### A survey of crystals that contain tungsten in pursuit of a target bulk modulus

Which of 12 crystals that contain tungsten has a bulk modulus of 268 GPa, within 10 GPa? The bulk modulus is calculated with PBEsol in VASP 6.6.1, one candidate at a time. The following table gives the volume per atom for every candidate, taken from earlier calculations.

```
candidate  structure  volume per atom (Å³)
WSe3          P6/mmm                  31.8
HfW2C3         P-3m1                  10.8
AgW3            Immm                  15.9
TiTaW2        P4/mmm                  16.1
WO3             Cmcm                  14.0
Fe3W           Fm-3m                  12.0
CuW           P4/nmm                  13.9
Nb2W2CN         P4mm                  12.5
W2SiB          P-6m2                  12.9
CoNiW2          Pmmm                  12.8
WSi             Cmmm                  14.2
WSnTe4          Imma                  31.0
```

For crystals that contain tungsten, earlier work suggests a general tendency: where the volume per atom is larger, the bulk modulus is mostly lower. The search makes use of this. The first candidate is WO3, whose bulk modulus comes out as 178 GPa. Too low, then. Moving to a smaller volume per atom leads to HfW2C3 (10.8 Å³), for which the calculation returns 345 GPa. A linear estimate from the last two results gives a volume per atom of about 12.3 Å³. Nb2W2CN is nearest among those left. Its volume per atom is 12.5 Å³, and it gives 317 GPa. Too high, then. Moving to a larger volume per atom leads to CuW (13.9 Å³), for which the calculation returns 227 GPa. Linear estimation gives a volume per atom of about 13.3 Å³ for the target. Among the candidates left, W2SiB lies nearest at 12.9 Å³, and its result is 269 GPa. The result identifies this crystal as the one sought, which concludes the search.